Among 11 crystals of space group I-4m2, one with a mean nearest-neighbour distance of 2.617 Å, within 0.030 Å, was sought. Each candidate was calculated in turn with PET-OMat-S in UPET.

Each candidate's mean atomic mass was known beforehand, as listed here.

| candidate | mean atomic mass (u) |
|---|---|
| Si2Ge2SnC | 55 |
| La3Ta2N3O4 | 74 |
| Ga3AsN2 | 52 |
| GdCoAgB2 | 69 |
| Cd5TeSe4 | 101 |
| BaCoCuAs2 | 82 |
| Ga3In5Sb8 | 110 |
| Mg5TeSe2S2 | 47 |
| SnSb | 120 |
| Ni2AuPd | 105 |
| LaNbSi2O8 | 35 |

For crystals of space group I-4m2, earlier results indicated that the mean nearest-neighbour distance is mostly larger where the mean atomic mass is higher. This was used to pick candidates. The first calculation, for Mg5TeSe2S2, gave a mean nearest-neighbour distance of 2.564 Å. Since the value was too low, Ga3AsN2 was calculated next, as its mean atomic mass of 52 u was higher. The result was 2.093 Å. The result for Ga3AsN2 moved away from the target, against the rule of thumb, so the mean atomic mass was not all that mattered. The search continued. To raise the value, a higher mean atomic mass was needed. BaCoCuAs2, with a mean atomic mass of 82 u, came next and gave 2.605 Å. With this, the crystal matching 2.617 Å had been found, after three runs.